A crystal with a chosen minimum direct gap among crystals of space group Imm2

Among 11 crystals of space group Imm2, the task is to find one with a minimum direct gap of 2.1 eV, within 0.2 eV. Candidates were run with HSEsol in VASP, one by one. Be aware that the structures were not relaxed with the same method. The relaxation was done earlier with r2SCAN. The candidates are listed below together with their mean atomic mass, which was already available.

| candidate | mean atomic mass (u) |
|---|---|
| GaIn2As3 | 87 |
| Ga5As3P2 | 64 |
| ZnHg2Te3 | 142 |
| AlIn2Sb2As | 96 |
| In5As3P2 | 86 |
| LaSc3O6 | 37 |
| BaSrSn2Se6 | 94 |
| Al5As3P2 | 42 |
| SiGeO4 | 27 |
| GaIn2SbAs2 | 95 |
| Zn5TeSeS3 | 63 |

Among crystals of space group Imm2, a higher mean atomic mass has mostly gone with a smaller minimum direct gap in earlier results, and the search uses this. The search begins with In5As3P2, which gives 0.6 eV. Below the target, so the search turns to a lower mean atomic mass. For Zn5TeSeS3, with a mean atomic mass of 63 u, the result is 2.1 eV. So this is the crystal we were after, and no further candidates need checking.